The task is to find, among 10 crystals that contain tungsten, a crystal whose longitudinal speed of sound is 4.7 km/s within 0.1 km/s. Calculations with PET-OMAD-S in UPET 0.3.1 treat one candidate after another. The candidates and their volumes per atom, as found in earlier calculations, are these:

| candidate | structure | volume per atom (Å³) |
|---|---|---|
| WMoO6 | P2_1/m | 13.94 |
| TaW2Mo | Cmm2 | 16.03 |
| ZnWO4 | P2/c | 10.94 |
| HfWO5 | Pmc2_1 | 16.87 |
| VWSi4 | C2/m | 12.96 |
| SrW2PbO8 | I-4 | 14.64 |
| TaW3Si8 | C2/m | 13.62 |
| CrWO6 | P4/nmm | 14.03 |
| W3Mo5N8 | P-3m1 | 9.90 |
| Na2ZrWS4 | P-6m2 | 18.12 |

Previous work on crystals that contain tungsten shows that their volumes per atom and longitudinal speeds of sound mostly move in opposite directions, which guides the selection. We begin with VWSi4. Its longitudinal speed of sound comes out as 7.3 km/s. The result is above the target. We turn to Na2ZrWS4, whose volume per atom is larger at 18.12 Å³, and obtain 4.7 km/s. This crystal is therefore the one sought, and the search ends after two runs.